## Selecting from crystals of the WC type by lattice parameter c

This workflow searches 12 crystals of the WC type for one whose lattice parameter c equals 4.29 Å to within 0.09 Å, calculating candidates one after another with PET-MAD-S 1.6 in UPET. The mean atomic mass of every candidate is already known and is listed in the table below.

```
candidate  mean atomic mass (u)
WP                       107.41
TaP                      105.96
AgSb                     114.81
AlIn                      70.90
TiNi                      53.28
TiO                       31.93
TiS                       39.96
SrLa                     113.27
CdAg                     110.14
TiSe                      63.42
RuMo                      98.51
NbN                       53.46
```

Earlier results for crystals of the WC type indicate that a higher mean atomic mass mostly goes with a larger lattice parameter c, and the workflow uses this to choose among the candidates. The first candidate is SrLa, whose lattice parameter c comes out as 6.52 Å. This is too high, so the next candidate should have a lower mean atomic mass. The choice is TiNi, whose mean atomic mass is 53.28 u, and it gives 4.17 Å. From the last two points, a linear estimate suggests a mean atomic mass of roughly 56.34 u. The candidate nearest to this is NbN, with 53.46 u, and its result is 2.88 Å. For NbN the value moved away from the target, which the rule of thumb did not predict. The mean atomic mass therefore does not decide the outcome alone, and the search continues. With the last result too low, RuMo is chosen next for its higher mean atomic mass of 98.51 u. Its calculation gives 4.29 Å. The result matches the target of 4.29 Å within the tolerance, so the search stops with this crystal.